We look for the biaxial strain in the (0001) plane at which the volume per atom of LuYSe2F2 (R-3m) reaches 20.52 Å³, within 0.05 Å³, using r2SCAN+D3(BJ) in the unnamed plane-wave code. We can run at -1.6, -0.8, 0, +0.8 and +1.6 % only.

Starting at 0 %, the calculation yields 20.30 Å³. The value so far is too low. Since stretching a crystal usually gives it more volume, the next run uses +1.6 %, which gives 20.79 Å³. Next, a linear estimate: about +0.72 %. The nearest available setting is +0.8 %, and it gives 20.54 Å³. Since this falls within the tolerance, no further run is needed.

Each of the runs just described is listed below, in the order in which it was made.

| strain (%) | volume per atom (Å³) |
|---|---|
| 0 | 20.30 |
| 1.6 | 20.79 |
| 0.8 | 20.54 |